**Crystals of three elements: screening by minimum optical phonon frequency**

The minimum optical phonon frequency of 12 crystals of three elements is calculated one by one with PBEsol in Quantum ESPRESSO 7.5 until one comes to 65.7 cm⁻¹ within 4.0 cm⁻¹.

Known volume per atom of the candidates, from earlier calculations:

```
candidate  structure  volume per atom (Å³)
MgHf3N4        Pm-3m                11.108
LaIr2Si2      I4/mmm                17.235
MgScAu2      Heusler                17.967
Li2MoO4       spinel                10.547
Mg2SnF6        P-62m                13.609
K2PtCl4       P4/mmm                28.221
LiTaO2      P6_3/mmc                 9.401
Cs2HgO2       I4/mmm                27.483
TiSiO4           I-4                20.456
LiAg2Ge      Heusler                15.636
Al2HgTe4         I-4                31.562
LiAsO3           R-3                 9.743
```

Within crystals of three elements, earlier data link a larger volume per atom with a lower minimum optical phonon frequency in most cases. This guides the choice, and the rule is not applied beyond crystals of three elements.

1. The search begins with Li2MoO4, whose minimum optical phonon frequency comes out at 123.2 cm⁻¹.
2. Above target, so a larger volume per atom is needed. TiSiO4, at 20.456 Å³, gives 25.4 cm⁻¹.
3. Linear estimate: a volume per atom of about 16.373 Å³. The nearest remaining candidate, LiAg2Ge (15.636 Å³), gives 96.4 cm⁻¹.
4. A linear estimate through the last two points gives a volume per atom of about 17.720 Å³, so MgScAu2, at 17.967 Å³, is next. It yields 65.6 cm⁻¹.

This crystal is the one sought, and the search ends after four runs.